Among 13 crystals of space group I-4m2, one with a minimum optical phonon frequency of 41 cm⁻¹ within 3 cm⁻¹ is sought. LDA calculations in GPAW treat one candidate at a time. Known bulk modulus of the candidates, from earlier calculations:

| candidate | bulk modulus (GPa) |
|---|---|
| Al2GaAs2P | 81 |
| Ga2InSb3 | 51 |
| AlGa2SbP2 | 78 |
| MgZn2Se3 | 64 |
| AlGa2AsP2 | 86 |
| Al3SbAs2 | 68 |
| In3As2P | 64 |
| MgHg2Te3 | 44 |
| AlGa2P2N | 115 |
| HfGeO4 | 205 |
| GaB2SbAs2 | 105 |
| AlIn2AsP2 | 74 |
| Al2GaSbAs2 | 68 |

In earlier results for crystals of space group I-4m2, those whose bulk modulus is higher mostly have a higher minimum optical phonon frequency. The selection follows this rule, restricted to crystals of space group I-4m2.

1. Starting with Al2GaAs2P, the calculated minimum optical phonon frequency is 81 cm⁻¹.
2. This is too high, so a crystal with a lower bulk modulus is next: MgHg2Te3, with 44 GPa. It gives 23 cm⁻¹.
3. A linear estimate through the last two points gives a bulk modulus of about 55 GPa, so Ga2InSb3, at 51 GPa, is next. It yields 43 cm⁻¹.

The value lies within the tolerance, so this crystal is the answer to the search.